This search finds the pressure for which the change in volume per atom of Ba2HfTiO6 (P4/mmm) equals -1.55 % within 0.20 %. Calculations: PBE, VASP. The search is limited to 2.5, 5, 7.5 and 10 GPa. Runs at other settings are not possible.

First run: 7.5 GPa, giving -4.20 %. Below target. With only one run the direction is unclear, so we test 10 GPa, which gives -5.40 %.

From the last two runs, a straight line hits the target at roughly 2.0 GPa. At 2.5 GPa, the closest setting, the result is -1.51 %. The value is close enough. The search ends after three runs.